The target was a density of 7.17 g/cm³ for BiSb3Te5Se (Cm), within 0.02 g/cm³, reached by varying the biaxial strain in the (100) plane. The calculations used PBE+D3(BJ) in VASP 6.6.1. Runs were possible only at -4.5, -3, -1.5 and 0 %.

The search started at 0 %, which gave 6.89 g/cm³.

The last value came out too low. As stretching a crystal usually lowers its density, the appropriate side was clear, and −3 % produced 7.10 g/cm³.

A straight line through the two latest runs gave about −4.0 % for the target, so the next run was at −4.5 %, the closest available. It gave 7.21 g/cm³.

The target, 7.17 g/cm³, was bracketed by −4.5 % and −3 % but not reached within the tolerance by either. Of the two, −4.5 % was closer and gave 7.21 g/cm³. On a straight line between the results, the target fell at about −4.0 %.